## Finding the biaxial strain in the (001) plane that gives Fe (I4/mmm) the wanted mean nearest-neighbour distance

Let's find, for Fe (I4/mmm), the biaxial strain in the (001) plane at which the mean nearest-neighbour distance is 2.467 Å, allowing 0.003 Å either way. The calculations are done with r2SCAN in the unnamed plane-wave code. Here the choice is fixed in advance: a run is possible at 0, +0.8, +1.6 and +2.4 % and at no other setting.

Our first run is at +1.6 %, and it returns 2.449 Å. Here is the reasoning. The value is too low, and stretching a crystal usually moves its atoms apart. Following that, we pick +2.4 % and get 2.468 Å. Here the result is inside the tolerance, and the search is done after two runs. If we interpolate between the runs, we'd hit exactly 2.467 Å at roughly +2.358 %.